### Selection of a crystal with a target volume per atom from crystals with the cubic perovskite structure

Among 17 crystals with the cubic perovskite structure, a crystal is sought whose volume per atom equals 18.8 Å³ to within 0.9 Å³. Candidates are calculated one after the other with PBE in VASP 6.6.1.

The following table gives the mean atomic mass of every candidate, which is known in advance.

| candidate | mean atomic mass (u) |
|---|---|
| KMgF3 | 24.1 |
| MgPbBr3 | 94.2 |
| KZnBe3 | 26.3 |
| BaFeO3 | 48.2 |
| CsWS3 | 82.6 |
| HfBiBr3 | 125.4 |
| KZrCl3 | 47.3 |
| NbSiB3 | 30.7 |
| PtTeS3 | 83.8 |
| NaHgSe3 | 92.1 |
| KAlAs3 | 58.2 |
| HfTiS3 | 64.5 |
| PrYSe3 | 93.3 |
| KTaSe3 | 91.4 |
| KEuCu3 | 76.3 |
| CsCdF3 | 60.5 |
| ZrCrSb3 | 101.7 |

Among crystals with the cubic perovskite structure, a higher mean atomic mass has mostly gone with a larger volume per atom in earlier results, and the search makes use of this.

For BaFeO3, the first candidate, the calculated volume per atom is 12.5 Å³.

With the value too low, HfTiS3 is chosen next for its higher mean atomic mass of 64.5 u. Its result is 19.5 Å³.

This crystal is therefore the one sought, and the search ends.